I wanted to know at which biaxial strain in the (110) plane the in-plane stress of TaRuPb2O6 (P4/mmm) would come to −5.7 GPa, within 0.5 GPa. This was worked out with PET-OMat-S calculations in UPET. Calculations could be done only for the settings -2, -1, +1 and +2 %, and no values between or beyond these were available.

The search began at +1 %, with a result of 2.4 GPa.

At this point the value was too high. From physics, more stretching needs more tensile stress. Following this, −2 % was run next and gave −5.6 GPa.

This met the target of −5.7 GPa within the tolerance, so the search was complete.